# Finding a target substitution energy among gallium-doped crystals that contain carbon

Among 15 gallium-doped crystals that contain carbon, we look for a substitution energy of 1.3 eV, within 0.2 eV. Calculations with MACE-MPA-0 in MACE test the candidates one after another.

Earlier calculations give the distance to the site's neighbours of each candidate. The table lists them.

| candidate | crystal structure | defect | mean distance to neighbours (Å) |
|---|---|---|---|
| Si2GeC | Pmn2_1 | Ga-doped, cell of 32 atoms | 2.034 |
| WSiC2 | R3m | Ga-doped, cell of 28 atoms | 2.013 |
| MoSiC | I4mm | Ga-doped, cell of 27 atoms | 2.488 |
| Nb2AlC | P6_3/mmc | Ga-doped, cell of 32 atoms | 3.001 |
| CaZnC2O6 | R-3 | Ga-doped, cell of 40 atoms | 1.777 |
| SiC | P6_3mc | Ga-doped, cell of 32 atoms | 2.004 |
| Y3TlC | Pm-3m | Ga-doped, cell of 40 atoms | 3.427 |
| HfSiC2 | R3m | Ga-doped, cell of 28 atoms | 2.240 |
| Si3SnC4 | P-43m | Ga-doped, cell of 64 atoms | 2.023 |
| Sn5C3 | P-43m | Ga-doped, cell of 32 atoms | 2.542 |
| CaCN2 | R-3m | Ga-doped, cell of 32 atoms | 1.728 |
| Si4SnC5 | P3m1 | Ga-doped, cell of 30 atoms | 2.064 |
| SnGeSiC | P6_3mc | Ga-doped, cell of 32 atoms | 2.441 |
| TaC | rock salt | Ga-doped, cell of 54 atoms | 2.237 |
| Ta3AlC2 | P6_3/mmc | Ga-doped, cell of 48 atoms | 2.958 |

For gallium-doped crystals that contain carbon, earlier results help. When the distance to the site's neighbours is larger, the substitution energy is mostly lower. The choice follows this trend.

1. For Ga-doped SnGeSiC, the first candidate, the calculation gives 0.3 eV.
2. The value is below the target. Next is Ga-doped Si4SnC5, with a smaller distance to the site's neighbours of 2.064 Å. It gives 1.2 eV.

The search ends with Ga-doped Si4SnC5. Its value of 1.2 eV lies within the tolerance. Total: two runs.